Finding the share of Se replaced by S that gives RbBSe3 (P2_1/c) a target band gap

For RbBSe3 (P2_1/c), the band gap should come to 2.5 eV, within 0.1 eV. Calculations with HSE06@PBE in GPAW 26.7.0 determine the share of Se replaced by S needed. Before these calculations, the crystal structures had been relaxed with r2SCAN. Calculations are available only at the following settings: 0, 25, 58.3, 83.3 and 100 %.

Starting at 25 %, the run gives 2.7 eV. The result exceeds the target. A second run at 83.3 %, needed to find the direction, yields 3.2 eV.

The last two runs, joined by a straight line, point to about 2 %. The run at 0 %, the nearest setting, gives 2.5 eV. This lies within the tolerance of the target, so the search ends after three runs.

The table below lists every run described above, in the order in which it was made.

```
share replaced (%)  band gap (eV)
25                            2.7
83.3                          3.2
0                             2.5
```